# Finding the biaxial strain in the (001) plane that gives SiGe5N8 (Pm) a target mean nearest-neighbour distance

Calculations with r2SCAN in VASP 6.6.1 are used to find out at which biaxial strain in the (001) plane the mean nearest-neighbour distance of SiGe5N8 (Pm) equals 1.804 Å, to within 0.002 Å. The set of settings for which runs can be carried out is fixed to -3, -1.5, 0, +1.5 and +3 %.

At +3 %, the first calculation gives 1.821 Å. The current result is too high. Since stretching a crystal usually moves its atoms apart, the next setting is chosen on the side that corrects this, which is 0 %. It gives 1.804 Å. The search is complete after two runs, because this value is within the tolerance.